## The effective electron mass of crystals that contain tantalum and the choice of a crystal

Among 11 crystals that contain tantalum, we look for one whose effective electron mass is 0.553 mₑ, to within 0.060 mₑ. Each candidate is calculated in turn with LDA, using GPAW. Previous calculations provide the band gap for all candidates. They are shown in the table that follows.

```
candidate      structure  band gap (eV)
ScTaO4             I-4m2           2.68
ScTaSi2O8          I-4m2           3.74
Ta3Al3N8             P-6           0.66
YTaSi2O8           I-4m2           3.53
YTaGe2O6           Fm-3m           1.36
BaCaScTaO6         F-43m           3.09
Sc2TaNbO8             P2           3.83
TaCoSi      half-Heusler           1.24
LaTaSn2O6          Fm-3m           1.16
Ta2O5                 Cm           3.07
Ta2O5               Pmm2           1.96
```

For crystals that contain tantalum, previous results indicate that the band gap and the effective electron mass tend to rise together, those with a larger band gap mostly having a larger effective electron mass. We use this to pick candidates.

First we calculate YTaGe2O6, which gives 0.281 mₑ. Too low. Following the rule of thumb, we choose Ta2O5 (Pmm2), whose band gap of 1.96 eV is larger, and find 0.566 mₑ. This crystal satisfies the search, which ends here after two runs.